For PdSi (Pnma), the lattice parameter a should come to 5.5847 Å, within 0.0090 Å, and the task is to find the share of Si replaced by Ge that does this. Calculations are made with PBEsol in VASP. For reference, the settings that can be run are 0, 25, 50, 75 and 100 %. Values in between cannot be computed directly.

First run: at 75 %, the value is 5.6870 Å. That is too high. With one run it is not yet clear which way to go, so a second run is made at 25 %. It gives 5.5909 Å. The result is within the tolerance, so no further runs are needed. The search took two runs in total.